Here we search for the thickness of a film with (11-20) faces at which the mean nearest-neighbour distance of AlAs (wurtzite) equals 2.4605 Å to within 0.0020 Å, using PET-OMat-S in UPET. The workflow supports runs at 4, 8.1, 12.1 and 16.2 Å and at no other settings.

The starting point is 12.1 Å, with a result of 2.4551 Å.

This is below the target, and one point is not enough to show which way to move. A second run at 4 Å gives 2.4202 Å.

The last step went the wrong way, so we go to the other side, to 16.2 Å. That gives 2.4610 Å.

With that, the result is within the tolerance and the search is done.